The target is a volume per atom of 30.35 Å³ for RbK5S6 (Amm2), within 0.06 Å³. We calculate with r2SCAN+D4 in the unnamed code to locate the biaxial strain in the (100) plane that gives it. Runs are available at -4.5, -3, -1.5 and 0 % and at no other setting.

At 0 %, the first calculation yields 30.79 Å³. It is known that stretching a crystal usually gives it more volume. As the present result is too high, the search continues with -1.5 % and finds 30.35 Å³. The value is close enough to the target, so the search concludes after two runs.